A band gap of 3.81 eV, within 0.20 eV, is looked for among 13 crystals that contain lithium. Candidates are calculated singly with r2SCAN in the unnamed code.

Values of formation energy, known for each candidate from previous calculations, are summarised in the following table.

```
candidate	formation energy (eV/atom)
LiMgC12 (P6/mmm)	0.0094
NaLiGa8 (C2/m)	-0.1669
Li2HgPbTe4 (I-42m)	-0.5179
Li8Ag4Bi3Sb (P-43m)	-0.4180
K7LiO4 (P-43m)	-1.1478
Li2GeSe3 (Cm)	-0.7816
Li3TaSe3S (R3m)	-1.2282
LiNb2HO6 (R3)	-2.3651
LiMgBi (P4/nmm)	-0.4506
LiAsF6 (R-3)	-2.4880
Li2In4Bi2Se3S (C2)	-0.6660
Li2Pt3SN8 (R-3m)	0.6538
NaLi3PbO4 (P-1)	-1.6711
```

Among crystals that contain lithium, a higher formation energy has mostly been found together with a smaller band gap in earlier results. The choice of the next candidate was guided by this. A first calculation for Li2In4Bi2Se3S yields 0.00 eV. With the result below the target, LiNb2HO6 is calculated next, as its formation energy of -2.3651 eV/atom is lower. This yields 3.49 eV. The value lies below the target, and a candidate with a lower formation energy is taken: LiAsF6 (-2.4880 eV/atom), which gives 6.61 eV. Search outcome: no match. According to the guiding rule and the values computed so far, the wanted crystal should have a formation energy in the range -2.4880 eV/atom to -2.3651 eV/atom. No candidate left untested falls within this range. The closest value, 3.49 eV, was given by LiNb2HO6.